## A prescribed band gap for Ba2HfTiO6 (P4/mmm) and the biaxial strain in the (001) plane required to reach it

The following question is considered: at which biaxial strain in the (001) plane is a band gap of 3.34 eV obtained for Ba2HfTiO6 (P4/mmm), within 0.01 eV? It is answered by calculations with G0W0@HSE06 in VASP 6.6.1. The geometries had been obtained in advance by relaxation with HSE06. The settings open to calculation are restricted to -1.5, -0.75, 0, +0.75 and +1.5 %.

The starting point is 0 %, for which 3.38 eV is found.

This value is too high. Since a single run does not show in which direction to proceed, a second run is made at +0.75 %. It gives 3.34 eV. The deviation from the target of 3.34 eV is within the tolerance, so the search stops here, after two runs in all.